I looked for a crystal among 12 films with (111) faces whose net spin moment per atom is 2.30 μB, allowing 0.08 μB either way, using revPBE in SIESTA on one candidate at a time. I used structures relaxed with PBEsol as input for these calculations. Below is the density of states near the Fermi level of each candidate, taken from earlier calculations.

```
candidate       crystal structure                     film  DOS within 0.2 eV of the Fermi level (states/eV per atom)
Fe2Ni3Pd3(111)                  –   8 Å, Pd at the surface                                                        0.7
K2MoCl6(111)                Fm-3m                    5.6 Å                                                        0.7
FeNi3(111)                      –   8 Å, Ni at the surface                                                        0.8
Fe2Co3Ni3(111)                  –   8 Å, Co at the surface                                                        0.9
Fe2Ni3Pt3(111)                  –   8 Å, Pt at the surface                                                        0.7
VNi2Si3(111)                    –   12 Å, V at the surface                                                        0.6
Fe3Ni(111)             Cu3Au type                    4.1 Å                                                        1.0
Mn6Fe9Pt5(111)                  –  11 Å, Mn at the surface                                                        1.1
Fe3Pt(111)             Cu3Au type                    6.4 Å                                                        1.2
Fe9Pt5Ru6(111)                  –  11 Å, Ru at the surface                                                        1.3
FePd3(111)             Cu3Au type                    8.8 Å                                                        0.8
Co(111)                       fcc                   16.0 Å                                                        1.0
```

I rely on a trend seen in earlier results for films with (111) faces: those with a higher density of states near the Fermi level mostly have a larger net spin moment per atom.

The first candidate is Fe2Co3Ni3(111), and its net spin moment per atom comes out as 1.59 μB. Too low, so I move to a higher density of states near the Fermi level and pick Mn6Fe9Pt5(111) (1.1 states/eV per atom). The result is 2.43 μB. Too high, so I move to a lower density of states near the Fermi level and pick Fe3Ni(111) (1.0 states/eV per atom). The result is 2.22 μB. This is the crystal I was looking for.